Searching crystals that contain manganese for a wanted minimum direct gap

Here the search runs over crystals, not settings: 8 crystals that contain manganese, each calculated in turn with mBJ in VASP 6.6.1, until one has a minimum direct gap of 3.197 eV within 0.090 eV. The structures themselves were relaxed with r2SCAN, not with the method used for the values.

We already have the mean atomic mass for all of them, as listed below.

| candidate | mean atomic mass (u) |
|---|---|
| ZrMnO3 (R-3) | 39 |
| MnCO3 (R-3c) | 23 |
| MnGeO3 (R-3) | 35 |
| MnSnO3 (R-3) | 44 |
| MnAl2O4 (spinel) | 25 |
| TiMnO3 (R3c) | 30 |
| TiMnO3 (R-3) | 30 |
| MgMnO2 (P2_1/m) | 28 |

Earlier results for crystals that contain manganese show that those with a higher mean atomic mass mostly have a smaller minimum direct gap. We use this to guide the choice.

First comes MnSnO3: 1.860 eV.

This lies below the target. A crystal with a lower mean atomic mass comes next, namely MnGeO3 (35 u), and the result is 3.198 eV.

That is close enough to the target of 3.197 eV, so this crystal is the answer.